# Search of crystals of space group Cmcm for a specified value of formation energy

The aim is to identify which of 11 crystals of space group Cmcm has a formation energy of −1.67 eV/atom, within 0.07 eV/atom. The formation energy is calculated for one candidate at a time, using MACE-MPA-0 in MACE. For all candidates, the mean nearest-neighbour distance has already been calculated. The values are collected below.

\begin{tabular}{lr}
\hline
candidate & mean nearest-neighbour distance (Å) \\
\hline
CaTe4S & 2.70 \\
SrLa2O4 & 2.42 \\
LiCuSi2 & 2.46 \\
Ni2CuSn & 2.55 \\
ZnSn2O5 & 2.03 \\
ZrSi & 2.59 \\
BaCuO2 & 2.09 \\
MgSb2O5 & 2.06 \\
NaAuO2 & 2.12 \\
Cs2PbO3 & 2.43 \\
CsCaYTe3 & 3.16 \\
\hline
\end{tabular}

In earlier results for crystals of space group Cmcm, those with a larger mean nearest-neighbour distance have mostly shown a higher formation energy. The search makes use of this relation when selecting candidates.

The first candidate is CaTe4S, whose formation energy comes out as −0.39 eV/atom. As the result is too high, a candidate with a smaller mean nearest-neighbour distance is taken next. For NaAuO2 (2.12 Å), the calculation gives −0.88 eV/atom. This is too high, so a crystal with a smaller mean nearest-neighbour distance is chosen next: ZnSn2O5, with a mean nearest-neighbour distance of 2.03 Å. It gives −1.70 eV/atom. This crystal is therefore the one sought, and the search ends after three runs.